# Matching a wanted minimum direct gap among crystals that contain lutetium

Which of 10 crystals that contain lutetium has a minimum direct gap of 1.49 eV, within 0.10 eV? We calculate the minimum direct gap for one candidate at a time, with PBE in ABINIT 10.8.3. The structures themselves were not relaxed here. That was done before, with PBEsol. For each candidate, the table shows its known mean atomic mass.

```
candidate          mean atomic mass (u)
Lu2O3 (P-3m1)                     79.59
Lu2Ti2O7 (Fd-3m)                  50.70
La2LuScO6 (Pm)                    59.37
LuVO4 (I4_1/amd)                  48.32
RbLuAsI (R3m)                    115.56
KLuS2 (R-3m)                      69.55
LuCuIN (P3m1)                     94.86
Ba3Lu2S6 (I4/mmm)                 86.75
KLuHf2Se6 (Amm2)                 104.49
LaLuAl2O6 (R32)                   46.38
```

Among crystals that contain lutetium, a higher mean atomic mass mostly goes with a smaller minimum direct gap, according to earlier results. The search uses this to pick the next candidate.

First up is La2LuScO6, with a minimum direct gap of 3.64 eV. That is too high. So the next crystal should have a higher mean atomic mass. We pick KLuHf2Se6, with 104.49 u. It gives 0.88 eV. Fitting a straight line to the last two results gives a mean atomic mass of about 94.52 u. So LuCuIN is next, at 94.86 u. Its result is 1.29 eV. Draw a straight line through the last two points. It reaches the target at a mean atomic mass of roughly 90.16 u. Ba3Lu2S6, at 86.75 u, is the closest match left. It gives 1.53 eV. This is the crystal the search was looking for.